The task is to find which of 11 crystals that contain phosphorus has an effective electron mass of 0.53 mₑ, within 0.02 mₑ. We calculate the effective electron mass one candidate at a time with WC in GPAW 26.7.0. Before these runs, PBEsol relaxes each crystal structure. The table below lists the band gap of each candidate from earlier calculations.

| candidate | structure | band gap (eV) |
|---|---|---|
| AlGa3P4 | P3m1 | 1.4 |
| AlGa3P4 | P-43m | 1.5 |
| InPN2O | Cm | 2.3 |
| B4Sb2AsP | I-42m | 0.7 |
| Al2GaSbP2 | I-4m2 | 0.9 |
| In5AsP4 | I-4 | 0.3 |
| NaPTeSe | R3m | 0.7 |
| Al2BSbP2 | P3m1 | 0.7 |
| InPO4 | P3_121 | 3.1 |
| Al2BAsP2 | P3m1 | 0.9 |
| GaIn2P3 | I-4m2 | 0.8 |

Earlier results show a trend within crystals that contain phosphorus. A larger band gap mostly comes with a larger effective electron mass, which points to the next candidate.

We start with AlGa3P4 (P3m1), which gives 0.28 mₑ. Too low. The next choice is InPN2O, with a larger band gap of 2.3 eV, and it returns 0.45 mₑ. The result falls short of the target. We move to a larger band gap and take InPO4 (3.1 eV), which yields 0.54 mₑ. That result matches the target within the tolerance, and this crystal is the one the search looks for.